Which of 12 crystals that contain sulfur has an effective electron mass of 0.14 mₑ, within 0.01 mₑ? I calculate the effective electron mass with r2SCAN+D4 in VASP, one candidate at a time. The crystal structures had been relaxed with PBEsol before these calculations. Earlier calculations provide the band gap for each candidate, as follows.

| candidate | structure | band gap (eV) |
|---|---|---|
| K3Na5S4 | P-43m | 2.922 |
| Mg4Te2SeS | P1 | 2.618 |
| NaBiSeS | R3m | 1.694 |
| Li6HS2I | C2 | 3.583 |
| MgS | P6_3mc | 4.162 |
| K7NaS4 | P-43m | 2.770 |
| LiBePS4 | I-4 | 3.054 |
| K5Na3S4 | P-43m | 2.827 |
| Mg4Te2SeS | Cm | 2.491 |
| Zn2Cd3Se2S3 | Cm | 1.590 |
| AlGaIn2S6 | R3 | 1.565 |
| AlInS3 | R32 | 2.215 |

Earlier results for crystals that contain sulfur show that those with a larger band gap mostly have a larger effective electron mass. I used this to choose among the candidates.

My first calculation is for Mg4Te2SeS (Cm) and gives 0.26 mₑ. The result is too high. I move to a smaller band gap and try AlInS3 (2.215 eV), which gives 0.17 mₑ. Too high, so next comes NaBiSeS with a smaller band gap of 1.694 eV, giving 0.23 mₑ. The result for NaBiSeS moved away from the target, against the rule of thumb, so the band gap is not all that counts. I continue the search. To bring the value down, I pick AlGaIn2S6, with a smaller band gap (1.565 eV), and get 0.14 mₑ. The search ends with AlGaIn2S6, which gives 0.14 mₑ, after four runs.